Screening crystals of three elements for a given electronic permittivity

The aim is to find, among 9 crystals of three elements, a crystal whose electronic permittivity is 7.78 within 0.20. Each candidate is calculated in turn with r2SCAN+D4 in the unnamed code. The crystal structures were relaxed beforehand with r2SCAN.

From earlier calculations, the band gap of every candidate is already known.

| candidate | band gap (eV) |
|---|---|
| MgSiP2 (I-42d) | 1.62 |
| Zn2SeS (R3m) | 2.06 |
| Ba2Ag2O3 (C2/m) | 2.14 |
| NaMgF3 (Pnma) | 8.04 |
| MgCd2Se3 (Cc) | 1.74 |
| CuPN2 (I-42d) | 2.12 |
| Ba2Cu2O3 (C2/m) | 2.17 |
| CaMg3Se4 (Cm) | 3.19 |
| AlPO4 (I-4) | 6.50 |

Within crystals of three elements, band gap and electronic permittivity mostly move in opposite directions in earlier results, with a larger band gap giving a lower electronic permittivity. This guides which candidate comes next.

The first calculation, for AlPO4, gives 2.09. That is too low, so a crystal with a smaller band gap comes next: MgSiP2, with 1.62 eV. It gives 7.71. Its result matches the target of 7.78 within the tolerance, and the search stops after two runs.